Screening films that contain arsenic by electron affinity

Among 11 films that contain arsenic, I looked for one with an electron affinity of 3.831 eV, within 0.070 eV, calculating the electron affinity with PBEsol in SIESTA 5.4.2 for one candidate at a time. As a starting point, here are the mean nearest-neighbour distances of the candidates from earlier calculations.

| candidate | crystal structure | film | mean nearest-neighbour distance (Å) |
|---|---|---|---|
| BaZn2As2(101) | I4/mmm | 11.7 Å | 2.67 |
| GaInSbAs(11-20) | R3m | 4.4 Å | 2.55 |
| K2Sn2AsP(10-10) | – | 7 Å, P at the surface | 2.82 |
| CuAsS(100) | Pnma | 11.3 Å | 2.26 |
| CsAsF6(11-20) | R-3 | 11.1 Å | 1.95 |
| Al2BiAs(11-20) | R3m | 4.3 Å | 2.51 |
| KSnAs(10-10) | – | 7 Å, As at the surface | 2.86 |
| ZnSiAsP(11-20) | – | 8 Å, As at the surface | 2.32 |
| Ga2InSbAs2(11-20) | P3m1 | 4.3 Å | 2.51 |
| CaZn2SbAs(11-20) | P3m1 | 8.5 Å | 2.62 |
| GaAs(110) | zinc blende | 8.0 Å | 2.46 |

Earlier results for films that contain arsenic show that those with a larger mean nearest-neighbour distance mostly have a smaller electron affinity. I used this to guide the choice of candidates.

I began with CuAsS(100), whose electron affinity came out as 4.108 eV.

The result being too high, the next candidate was ZnSiAsP(11-20), which has a larger mean nearest-neighbour distance (2.32 Å). It gave 4.667 eV.

Contrary to the rule of thumb, ZnSiAsP(11-20) moved the result away from the target. The mean nearest-neighbour distance clearly does not decide the matter alone, and the search went on. As the value was too high, I moved to CaZn2SbAs(11-20), whose mean nearest-neighbour distance of 2.62 Å is larger. It gave 3.125 eV.

On a straight line through the two latest results, the target corresponds to a mean nearest-neighbour distance of about 2.48 Å. Among the remaining crystals, GaAs(110) is closest at 2.46 Å. It gave 3.873 eV.

This result, 3.873 eV for GaAs(110), is within the tolerance, so the search ended after four runs.